**Searching over strain along [100] under uniaxial stress for a target density in MnFe4Ni3Pd2 (P4mm)**

Our question: at what strain along [100] under uniaxial stress does the density of MnFe4Ni3Pd2 (P4mm) reach 8.789 g/cm³, within 0.004 g/cm³? We answer it with PBE calculations in VASP. We can only run the calculation at a fixed set of settings. These are 0, +0.75, +1.5 and +2.25 %.

The first run is at 0 %. It gives 8.817 g/cm³. So far the value is too high. Since stretching a crystal usually lowers its density, the search moves to +1.5 %. That run gives 8.762 g/cm³.

Fit a straight line to the last two points. The target falls at roughly +0.76 %. So we run at +0.75 %, the nearest setting. We get 8.789 g/cm³. That is within the tolerance, so the search ends.